We look among 9 crystals that contain scandium for one with a Young's modulus of 99.43 GPa, within 9.00 GPa. The candidates are calculated one after the other with PET-OMat-S, using UPET.

Earlier calculations give the formation energy for every candidate, as set out in the following table.

<table>
<tr><th>candidate</th><th>structure</th><th>formation energy (eV/atom)</th></tr>
<tr><td>YSc2GaN4</td><td>I4/mmm</td><td>-1.3384</td></tr>
<tr><td>ScNbGe4</td><td>I422</td><td>-0.1620</td></tr>
<tr><td>Sc2AlGa3N6</td><td>P2/m</td><td>-0.8122</td></tr>
<tr><td>Sc4Au4GeSn3</td><td>P-43m</td><td>-0.7453</td></tr>
<tr><td>Sc3CoB2C2</td><td>Imm2</td><td>-0.4062</td></tr>
<tr><td>Sc3Al2GaN6</td><td>P3m1</td><td>-1.3489</td></tr>
<tr><td>Sc3CoBC3</td><td>Cm</td><td>-0.4851</td></tr>
<tr><td>ScAl2InN4</td><td>P2/m</td><td>-0.9440</td></tr>
<tr><td>LuSc2N3</td><td>P-3m1</td><td>-1.9431</td></tr>
</table>

The choice is guided by earlier results for crystals that contain scandium, in which those with a higher formation energy mostly have a lower Young's modulus.

The first candidate is YSc2GaN4, whose Young's modulus comes out as 269.70 GPa. Since the value exceeds the target, the next candidate should have a higher formation energy. This is ScNbGe4, at -0.1620 eV/atom, which yields 105.68 GPa. This is the crystal that was sought, so the search stops after two runs.